## Which of the crystals of three elements has the Young's modulus we want

Goal: find, among 12 crystals of three elements, a crystal with a Young's modulus of 50.9 GPa, within 10.0 GPa. We run LDA in VASP 6.6.1 on one candidate at a time.

From earlier calculations we already know the mean nearest-neighbour distance for every candidate. The table lists them.

| candidate | structure | mean nearest-neighbour distance (Å) |
|---|---|---|
| Na2MgHg | P6_3/mmc | 2.9628 |
| Au4S3O3 | C2 | 2.1053 |
| Ga3As2N | P3m1 | 2.1830 |
| MgZnSe2 | P6_3mc | 2.4484 |
| Ga3InN4 | Pm-3m | 2.1619 |
| Cd3HgSe4 | P-43m | 2.6124 |
| LiAgS | Cmcm | 2.3728 |
| AlBAs2 | R3m | 2.1660 |
| ZrGeO4 | Cmmm | 1.9269 |
| Fe3Co2Ni | P4/mmm | 2.3905 |
| AlAuO2 | R-3m | 1.9510 |
| Ca2ZnO3 | P-3m1 | 2.2471 |

Looking at earlier results for crystals of three elements, we see that a larger mean nearest-neighbour distance usually comes with a lower Young's modulus. That tells us where to look. Starting with Ga3InN4, the result is 336.6 GPa. Since the result is above the target, we pick Na2MgHg with its larger mean nearest-neighbour distance of 2.9628 Å. That gives 19.8 GPa. This is too low. A crystal with a smaller mean nearest-neighbour distance is next. This is Cd3HgSe4, with a mean nearest-neighbour distance of 2.6124 Å. It gives 43.0 GPa. So this is the crystal we were looking for.